Our target is a density of 7.119 g/cm³ for La3LuO6 (Cm), within 0.030 g/cm³. We vary the share of La replaced by Y and calculate each setting with MACE-MPA-0 in MACE 0.3.16. We restrict the search to 0, 33.3, 66.7 and 100 %, since the setup allows runs at these settings only.

The first run, at 100 %, gives 6.578 g/cm³. At the outermost setting the first run gives a value that is too low. The remaining candidates all lie on one side, and the next run, with 66.7 %, gives 6.801 g/cm³. Drawing a straight line through the last two results, we expect the target at about 19 %. The closest setting we can use is 33.3 %, which gives 7.117 g/cm³. The result matches 7.119 g/cm³ within the tolerance, and the search stops after three runs.